### Search over pressure for the lattice parameter b of LaAlO3 (Imma)

Search over pressure for LaAlO3 (Imma). Target lattice parameter b: 7.505 Å ± 0.003 Å. Method PET-OMAD-S+D3(BJ), program UPET. The available settings are 0, 1.5, 3 and 4.5 GPa, and no others can be run.

Starting at 0 GPa: 7.541 Å.

Current result: too high. Because pressure usually shortens the lattice parameters, 1.5 GPa is the setting to try next. The run gives 7.525 Å.

A straight line through the last two runs reaches the target near 3.4 GPa. Nearest available setting 3 GPa gives 7.506 Å.

Close enough to the target of 7.505 Å. Search finished.

The table gives all runs described here, in chronological order.

| pressure (GPa) | b (Å) |
|---|---|
| 0 | 7.541 |
| 1.5 | 7.525 |
| 3 | 7.506 |